**Which of the crystals that contain aluminium has the minimum direct gap I am after**

Goal: among 12 crystals that contain aluminium, one with a minimum direct gap of 2.3 eV, within 0.3 eV. I run GLLB-SC in GPAW on the candidates one after the other. The structures are not relaxed at this level. I took them from a PBEsol relaxation done beforehand. For each candidate I already have the mean atomic mass:

```
candidate	mean atomic mass (u)
AlGa2InP4 (P-4m2)	51
Al5In3N8 (P3m1)	37
Al2Ga2AsP3 (Pm)	45
Al8C4S3O (R3m)	24
Al2SbP (P-4m2)	52
Al3BAs4 (Amm2)	49
GaAlP2 (P-4m2)	40
Al2O3 (C2/m)	20
Al2GaInN4 (Pm)	37
Ga3AlN4 (Cm)	37
KAlSiO4 (P31c)	23
Al2InN3 (Cmc2_1)	35
```

Previous results for crystals that contain aluminium link a higher mean atomic mass with a smaller minimum direct gap in most cases, and I choose the next candidate with that in mind.

Starting with KAlSiO4, I get a minimum direct gap of 8.6 eV. That is too high, so next is a crystal with a higher mean atomic mass: AlGa2InP4, at 51 u. It gives 2.4 eV. AlGa2InP4 comes out at 2.4 eV, which meets the target of 2.3 eV.